The aim here is to find the pressure at which ZnCd5SeS5 (P3m1) has a volume per atom of 25.41 Å³, within 0.03 Å³, using PBE calculations in the unnamed code. Calculations can be carried out only at 0, 0.5, 1 and 1.5 GPa, so any answer is restricted to these settings.

We start at 0 GPa, which gives 25.63 Å³. At this point the result is too high. It is known that pressure lowers the volume per atom, so the search moves to 1 GPa, obtaining 25.17 Å³. Drawing a straight line through the two most recent points suggests about 0.48 GPa. The closest setting that can be used is 0.5 GPa, yielding 25.40 Å³. With this value inside the tolerance, the workflow finishes.